Among 14 crystals that contain zirconium, we look for one that reaches a longitudinal speed of sound of 4.616 km/s, within 0.100 km/s, calculating each candidate with SevenNet-l3i5 in SevenNet 0.13.0.

The table below lists the mean atomic mass of each candidate, which is already known:

| candidate | structure | mean atomic mass (u) |
|---|---|---|
| Mg4Zr2SiGeN8 | P1 | 31 |
| Zr2CO | R-3m | 53 |
| Zr3C2 | R-3c | 60 |
| ZrPt3 | Cu3Au type | 169 |
| ZrGeN2 | R-3m | 48 |
| ZrTi3Si4 | Pmc2_1 | 43 |
| Zr3Hf3O2 | P312 | 105 |
| ZrGeO4 | Pc | 38 |
| Zr2Hf3C4N | R3m | 78 |
| ZrHfTi2N4 | C2/m | 53 |
| ZrHfCo2Ni2Si4 | C2/m | 62 |
| CaSc2ZrO6 | R3 | 32 |
| ZrHfTiN3 | Imm2 | 60 |
| ZrHfNbN3 | I4mm | 67 |

Among crystals that contain zirconium, a higher mean atomic mass mostly goes with a lower longitudinal speed of sound, as earlier results show. The search uses this to choose its candidates.

We begin with CaSc2ZrO6 and obtain 7.596 km/s. Too high, so we pick a crystal with a higher mean atomic mass, namely ZrPt3 at 169 u. It yields 4.286 km/s. Too low, so we pick a crystal with a lower mean atomic mass, namely Zr2Hf3C4N at 78 u. It yields 6.478 km/s. A higher mean atomic mass should bring the value down, so we try Zr3Hf3O2 (105 u) and find 4.569 km/s. This value meets the target of 4.616 km/s, so the search has found its crystal.